The task is to pick out, from 9 crystals of space group I4/mmm, a crystal whose Fermi velocity is 10.2 ×10⁵ m/s within 0.3 ×10⁵ m/s. Candidates are run one after another with revPBE in FLEUR MaX-R8.1. Structures were relaxed beforehand with PBEsol. Each candidate's mean atomic mass, known beforehand, is listed below.

| candidate | mean atomic mass (u) |
|---|---|
| NbPd3 | 103 |
| Ti2Pd | 67 |
| TiTaAl2 | 71 |
| Ni2Si | 48 |
| AgSn2 | 115 |
| Zn2Au | 109 |
| AgAu2 | 167 |
| Mn3Ga | 59 |
| In2Ag | 113 |

Earlier results for crystals of space group I4/mmm show that those with a higher mean atomic mass mostly have a higher Fermi velocity. Used this to choose the next candidate.

First candidate: NbPd3, Fermi velocity 4.6 ×10⁵ m/s.

Since the last result is too low, tried AgSn2 (a higher mean atomic mass, 115 u) and got 10.0 ×10⁵ m/s.

This is the crystal sought (target 10.2 ×10⁵ m/s). Search stopped after two runs.